The task is to find, among 9 crystals of space group P3m1 that contain oxygen, one with a density of 7.5 g/cm³, within 0.2 g/cm³. Candidates are calculated one by one with PBE+D3 in CP2K. Known beforehand: the mean atomic mass of every candidate.

| candidate | mean atomic mass (u) |
|---|---|
| RbLiSO | 35.1 |
| LuBiO3 | 86.4 |
| CuBiO2 | 76.1 |
| CdHgO2 | 86.2 |
| LaLuO3 | 72.4 |
| CsLiSO | 47.0 |
| KLiSO | 23.5 |
| MgZn2O3 | 33.8 |
| LiGaInCuO4 | 39.9 |

Earlier results for crystals of space group P3m1 that contain oxygen show a trend. Those with a higher mean atomic mass mostly have a higher density. This guides the choice.

Start with RbLiSO. Result: 2.5 g/cm³. The last result is too low. So a crystal with a higher mean atomic mass is next: CuBiO2, with 76.1 u. It gives 7.5 g/cm³. The result is within the tolerance. The search ends with this crystal.